Target volume per atom 12.39 Å³, tolerance 0.60 Å³, among 10 crystals of four elements. Calculations one candidate at a time, PET-OMAD-S in UPET. The table gives the known mean atomic mass of each candidate.

| candidate | mean atomic mass (u) |
|---|---|
| Cs2SnPbCl6 (P4/mmm) | 80 |
| Al2Ga3AsP4 (R3m) | 46 |
| ZrNbSiC (R3m) | 56 |
| Sc2InBN4 (P3m1) | 34 |
| Ca2CuCl2O2 (I4/mmm) | 35 |
| GaInSbAs (Pmm2) | 95 |
| YAlGaN3 (P2_1) | 38 |
| Ga2InAsP2 (P4mm) | 65 |
| Ga2In3As4P (Imm2) | 81 |
| AlInAsP (Pm) | 62 |

Among crystals of four elements, those with a higher mean atomic mass have mostly had a larger volume per atom in earlier results. The choice follows this trend.

First candidate: Ga2InAsP2, with a volume per atom of 19.09 Å³.

Since the value is above the target, Al2Ga3AsP4 follows, with its lower mean atomic mass of 46 u. It gives 20.73 Å³.

Contrary to the expected trend, Al2Ga3AsP4 ends up further from the target. The mean atomic mass does not account for everything. A lower mean atomic mass should lower the result. Candidate Sc2InBN4 (34 u) gives 12.64 Å³.

That matches the target within tolerance. The search ends with this crystal.